For Al4Ga2Sb3N3 (P3m1), we ask which pressure gives a lattice parameter a of 3.114 Å, with a tolerance of 0.001 Å, and answer it with r2SCAN+rVV10 runs in the unnamed code. Runs can be performed at 0, 0.5, 1, 1.5 and 2 GPa, but not at any intermediate setting.

Our first run is at 0 GPa and gives 3.122 Å. Because pressure usually shortens the lattice parameters, a value that is too high points toward 1 GPa. That run gives 3.112 Å. We narrow the range between 0 GPa and 1 GPa with a run at 0.5 GPa, which gives 3.117 Å. We close the search with 1 GPa as the best setting, at 3.112 Å, though it is outside the tolerance. The target of 3.114 Å lies between the results for the neighbours 0.5 GPa and 1 GPa, and a straight line between them meets it at about 0.80 GPa.